Among 14 crystals of three elements, one with a band gap of 2.92 eV, within 0.20 eV, is sought. Each candidate gets its own GLLB-SC calculation in GPAW. Before these runs, all structures were relaxed using PBEsol. The table gives the mean atomic mass of each candidate, known in advance.

| candidate | structure | mean atomic mass (u) |
|---|---|---|
| Pb2SeS | Fd-3m | 131 |
| Cd2SeS | Cm | 84 |
| Si3GeO8 | Cmmm | 24 |
| Zn2SO | Cm | 45 |
| MgZn5Te6 | P3m1 | 93 |
| LiGaO2 | Pna2_1 | 27 |
| MgCd2Te3 | I-4m2 | 105 |
| InAlSb2 | P-4m2 | 96 |
| Zn5SeS4 | Cm | 53 |
| WSiO5 | Pm | 42 |
| Zn2SeS | Pmn2_1 | 60 |
| LiAgCl2 | R-3m | 46 |
| NaTaO3 | P4/mbm | 50 |
| AlBP2 | R3m | 25 |

Guide for the choice: in earlier results for crystals of three elements, mean atomic mass and band gap mostly move in opposite directions, a higher mean atomic mass with a smaller band gap.

Starting with MgCd2Te3: 2.27 eV. That is below the target, so the next candidate should have a lower mean atomic mass: InAlSb2, whose mean atomic mass is 96 u. It gives 1.19 eV. For InAlSb2 the value moved away from the target, against the rule of thumb. The mean atomic mass alone does not decide, and the search continues. Since the value is too low, Zn2SeS is tried next for its lower mean atomic mass of 60 u. It gives 2.84 eV. This is the crystal sought, and the search ends.